Tuning the density of Al2GaBN4 (P3m1) by pressure

Target: a density of 4.232 g/cm³ for Al2GaBN4 (P3m1), within 0.010 g/cm³. Calculations with PBEsol in VASP search over pressure. Runs can be made at 0, 3, 6, 9 and 12 GPa and at no other settings.

The first run, at 0 GPa, gives 4.119 g/cm³.

So far the result is too low, and pressure raises the density. The search therefore moves to 6 GPa: 4.228 g/cm³.

This is within tolerance of the target, 4.232 g/cm³, and the search ends after two runs.